For YScNb2O8 (P2), the biaxial strain in the (001) plane is varied until the volume per atom is within 0.030 Å³ of 11.304 Å³. The runs use PBEsol in VASP. No runs can be made at settings other than -1.5, -0.75, 0, +0.75 and +1.5 %.

The first run, at 0 %, gives 11.566 Å³. The value so far is too high. Since stretching a crystal usually gives it more volume, the next setting is -1.5 %, which gives 11.321 Å³. This meets the target within the tolerance. The search ends after two runs.